Matching a desired minimum direct gap across crystals that contain arsenic

The aim was to identify, among 11 crystals that contain arsenic, a crystal whose minimum direct gap is 0.80 eV to within 0.08 eV, with each candidate calculated in turn by HSE06 in VASP 6.6.1. The geometries were taken from earlier relaxations performed with LDA.

Each candidate's mean atomic mass, known in advance, is listed below.

| candidate | structure | mean atomic mass (u) |
|---|---|---|
| Al2AsP | P3m1 | 40.0 |
| Si3As4 | P-43m | 54.8 |
| NaYAsBr | R3m | 66.7 |
| PdAs2 | C2/c | 85.4 |
| AlGaIn4As6 | P3m1 | 83.8 |
| GaInAsP | R3m | 72.6 |
| AlGaSbAs | P3m1 | 73.3 |
| InAs | zinc blende | 94.9 |
| B3SbAsP | Imm2 | 43.3 |
| InAgAsI | R3m | 106.1 |
| CaBe2As2 | P-3m1 | 41.6 |

Among crystals that contain arsenic, a higher mean atomic mass has mostly gone with a smaller minimum direct gap in earlier results, and the choice of candidates is guided by this.

A first calculation for CaBe2As2 gives 2.15 eV.

With the result above the target, we turned to AlGaSbAs, whose mean atomic mass of 73.3 u is higher, and found 1.10 eV.

A linear estimate from the last two results places the target near a mean atomic mass of 82.4 u. The closest remaining candidate is AlGaIn4As6, with 83.8 u. It gives 0.76 eV.

With this result, the search has found the crystal it was looking for, after three runs.